For CdS (zinc blende), the share of S replaced by Se is sought at which the lattice parameter a equals 5.90 Å to within 0.01 Å. The calculations use PBEsol in VASP 6.6.1. The runs are restricted to the settings 0, 25, 50, 75 and 100 %. Intermediate values cannot be computed.

The search begins at 75 %, with a result of 6.02 Å.

As the value is above the target and one run cannot show the direction, the next run is at 25 %. The result is 5.90 Å.

The result lies within the tolerance of the target value, so the search is complete after two runs.